Using rev-vdW-DF2 in CP2K, we search for the pressure at which the lattice parameter a of NiCuRu (Imm2) equals 2.536 Å to within 0.001 Å. In answering this, we are restricted to the settings at which a run can be made, namely 0, 2.5, 5, 7.5 and 10 GPa.

Starting at 0 GPa, we obtain 2.557 Å. We know that pressure usually shortens the lattice parameters. With the current value too high, this points us toward 2.5 GPa, and the run there gives 2.550 Å. The straight line through the two most recent runs crosses the target at about 7.5 GPa. Taking the closest available setting, 7.5 GPa, we find 2.536 Å. This meets the target of 2.536 Å within the tolerance, which brings the search to an end.

All of the runs described above appear in the table below, which keeps them in the order in which they were made.

```
pressure (GPa)  a (Å)
0               2.557
2.5             2.550
7.5             2.536
```